# Finding the pressure that gives YB2 (P6/mmm) a target product of resistivity and mean free path

This search asks at which pressure the product of resistivity and mean free path of YB2 (P6/mmm) reaches 11.593 ×10⁻¹⁶ Ω m², within 0.030 ×10⁻¹⁶ Ω m². r2SCAN calculations in the unnamed plane-wave code answer it. The data set contains runs at 0, 3, 6 and 12 GPa only.

Starting at 0 GPa, the calculation gives 12.209 ×10⁻¹⁶ Ω m². A value that is too high at the outermost setting leaves only one direction open. The search therefore tries 3 GPa next and obtains 12.041 ×10⁻¹⁶ Ω m². The last two runs, joined by a straight line, point to about 11.0 GPa. The closest available setting, 12 GPa, gives 11.594 ×10⁻¹⁶ Ω m². This lies within the tolerance, so the search stops.